Which of 11 crystals of space group P4/mmm had a maximum zone-centre phonon frequency without LO shift of 515.87 cm⁻¹, within 10.00 cm⁻¹? To find out, we calculated the maximum zone-centre phonon frequency without LO shift of one candidate at a time, using PET-OMat-S in UPET 0.3.1. Earlier calculations had given us the bulk modulus for each candidate. The table below lists them.

| candidate | bulk modulus (GPa) |
|---|---|
| TaAlCu2 | 151.3 |
| Zr2CN | 231.1 |
| Fe5Pd4Pt | 148.6 |
| Ti2RhRu | 190.4 |
| La6AlSn | 38.8 |
| Al4CuIr5 | 223.1 |
| Al6PtRh4Ir | 192.9 |
| Mn2Al3Co | 150.3 |
| Rh6SiGe | 222.5 |
| La3ScAl2O9 | 177.3 |
| Fe9Co5Ni2 | 169.1 |

Our choice was guided by earlier results for crystals of space group P4/mmm. In those, a higher bulk modulus had mostly come with a higher maximum zone-centre phonon frequency without LO shift.

1. We started with Ti2RhRu. Its maximum zone-centre phonon frequency without LO shift was 266.95 cm⁻¹.
2. This was too low, so next we chose a crystal with a higher bulk modulus: Zr2CN, whose bulk modulus is 231.1 GPa. It gave 521.32 cm⁻¹.

This crystal met the target of 515.87 cm⁻¹ within the tolerance, so we stopped.